Biaxial strain in the (001) plane required for a target mean nearest-neighbour distance in Si5C3 (Cm)

Calculations with PBEsol in VASP were used to find the biaxial strain in the (001) plane at which the mean nearest-neighbour distance of Si5C3 (Cm) came to 1.8478 Å, to within 0.0010 Å. Runs were available for -2.4, -1.6, -0.8 and 0 %, and only for these.

The search began at −1.6 %, which gave 1.8337 Å.

It is known that stretching a crystal usually moves its atoms apart. With the value too low, 0 % was chosen next and gave 1.8476 Å. Since this met the target within the tolerance, the search was complete after two runs.